# Finding the share of Te replaced by S that gives CrSiTe3 (single layer) a chosen lattice parameter a

Using SevenNet with SevenNet-l3i5, we search for the share of Te replaced by S at which CrSiTe3 (single layer) reaches a lattice parameter a of 5.9312 Å, within 0.0400 Å. Calculations are available only at the following settings: 0, 16.7, 66.7, 83.3 and 100 %.

At 16.7 %, the first calculation gives 6.6848 Å.

This lies above the target. To learn which way the value moves, we add a run at 0 %, and it gives 6.8368 Å.

A straight line through the last two runs reaches the target at about 99 %. The nearest available setting is 100 %, which gives 5.9437 Å.

The result lies within the tolerance, so no further runs are needed.